The aim of this part was to find the pressure at which the volume per atom of ZnSn3O4 (P4mm) reached 15.0 Å³, within 0.1 Å³. To answer this, calculations were run with r2SCAN+rVV10 in VASP 6.6.1. The only settings at which runs could be carried out were 0, 1.5, 3, 4.5 and 6 GPa.

At 0 GPa, the first calculation gave 17.0 Å³. At this point the value was too high. From physics, pressure lowers the volume per atom. Following this, 1.5 GPa was run next and gave 16.2 Å³. Moving in the same direction, the next run was made at 3 GPa, further on than before. It gave 15.7 Å³. From a straight line through the two most recent runs, the target lay at about 5.1 GPa. The next run was made at 4.5 GPa, the nearest available setting, and gave 15.3 Å³. A linear estimate based on the last two runs gave about 5.6 GPa. The run at the nearest available setting, 6 GPa, gave 14.9 Å³. As this was close enough to 15.0 Å³, the search was finished.